For CdF2 (fluorite), the volume per atom depends on biaxial strain in the (001) plane. Which value gives 12.47 Å³, within 0.03 Å³? PBEsol calculations in the unnamed code decide. We may pick from -3.6, -2.4, -1.2 and 0 %. No other setting can be run.

The search begins at 0 %, with a result of 13.01 Å³. Our value is too high. Because stretching a crystal usually gives it more volume, the search moves toward -1.2 %. That run gives 12.82 Å³. The linear estimate from the last two runs is -3.4 %. Nearest to that is -3.6 %, which gives 12.46 Å³. The result matches 12.47 Å³ within the tolerance. We stop here.